The task is to pick out, from 11 crystals of three elements, a crystal whose minimum direct gap is 7.472 eV within 0.200 eV. Each candidate is calculated in turn with PBEsol+D3(BJ), using Quantum ESPRESSO. I should mention that the geometries were relaxed with r2SCAN before these calculations were done. For every candidate the mean atomic mass is already available, as shown in the following table.

```
candidate         structure  mean atomic mass (u)
SrPbO3               I4/mcm                    69
Ga2AsP                P-4m2                    61
Ba2SnO4              I4/mmm                    65
MgSiAs2               I-42d                    51
Cd2TeSe               P-4m2                   108
KMgF3      cubic perovskite                    24
RbAsF6                  R-3                    34
Al3SbAs2               P3m1                    59
NaMgSb               P4/nmm                    56
Ba2GeO4              I4/mmm                    59
MgSnAs2               I-42d                    73
```

In earlier results for crystals of three elements, the ones with a higher mean atomic mass were mostly the ones whose minimum direct gap was smaller, and that guided the order of the search.

The first calculation, for SrPbO3, gave 0.199 eV. That is too low, so the next candidate has a lower mean atomic mass: KMgF3, with 24 u. It gave 7.521 eV. That matches the target of 7.472 eV within the tolerance, so this is the crystal I was looking for. It took two runs to find it.